### A search of crystals of space group Pmm2 that contain germanium for a specified shear modulus

Using SevenNet-l3i5 in SevenNet, the shear modulus is calculated for one candidate after another, in order to find which of 8 crystals of space group Pmm2 that contain germanium reaches 21.5 GPa within 1.0 GPa. Earlier calculations give the following values of mean nearest-neighbour distance for the candidates.

<table>
<tr><th>candidate</th><th>mean nearest-neighbour distance (Å)</th></tr>
<tr><td>Si7Ge</td><td>2.38</td></tr>
<tr><td>GaCu6Ge</td><td>2.59</td></tr>
<tr><td>La2MnCoSiGe</td><td>2.60</td></tr>
<tr><td>CoNiSiGe</td><td>2.35</td></tr>
<tr><td>Co6Si5Ge</td><td>2.33</td></tr>
<tr><td>SiGe</td><td>2.40</td></tr>
<tr><td>Ge7Pb</td><td>2.53</td></tr>
<tr><td>AlCu6Ge</td><td>2.59</td></tr>
</table>

The choice is guided by earlier results for crystals of space group Pmm2 that contain germanium: where the mean nearest-neighbour distance is larger, the shear modulus mostly takes a smaller value. The search begins with Co6Si5Ge. Its shear modulus is calculated to be 61.6 GPa. As the value exceeds the target, the next candidate should have a larger mean nearest-neighbour distance. This is La2MnCoSiGe, at 2.60 Å, which gives 21.3 GPa. The search is thus complete: this crystal meets the requirement within the tolerance.